The task: among 13 crystals that contain aluminium, find one whose effective hole mass is 0.749 mₑ, within 0.060 mₑ. We run LDA in FLEUR MaX-R8.1 for one crystal at a time. The structures used here come from an earlier relaxation with PBEsol. First, the band gap of every candidate. Earlier calculations give these values:

```
candidate          band gap (eV)
AlInO3 (R-3c)               2.08
BaAlGeH (P3m1)              0.66
Al2CdS4 (spinel)            2.41
AlBP2 (P-4m2)               0.53
Al3InN4 (P3m1)              1.45
YAl2GaN4 (P-42m)            1.86
Sc2AlInN4 (Cm)              1.22
Al3Sb2As (Imm2)             0.99
Al2SbAs (R3m)               0.33
YAlO3 (P3m1)                2.85
Li3Al2GaO6 (C2/m)           5.16
AlGa3AsP3 (R3m)             1.17
Al2GaN3 (I-4m2)             3.18
```

Earlier results for crystals that contain aluminium link the two properties: a larger band gap mostly comes with a larger effective hole mass. This holds for crystals that contain aluminium, and we use it to guide the choice.

1. We start with AlInO3. The result is 2.005 mₑ.
2. This is too high, so we go to a crystal with a smaller band gap. That is AlBP2, with 0.53 eV. Its result is 0.316 mₑ.
3. Using a straight line through the last two results, we aim for a band gap near 0.93 eV. The best match left is Al3Sb2As, at 0.99 eV. It gives 0.181 mₑ.
4. This is further from the target than before, even though Al3Sb2As was chosen by the rule of thumb. Clearly the band gap is not the only thing that matters. We keep going. We are below the target. So we look for a larger band gap. YAl2GaN4, at 1.86 eV, gives 1.627 mₑ.
5. From the last two results, a straight line points to a band gap of roughly 1.33 eV. We take Sc2AlInN4, with 1.22 eV, as the closest. It gives 0.513 mₑ.
6. A straight line through the last two results puts the target at a band gap of about 1.36 eV. Of the crystals left, Al3InN4 comes nearest, at 1.45 eV. It gives 0.721 mₑ.

The search is over after six runs: this crystal is the one we were looking for.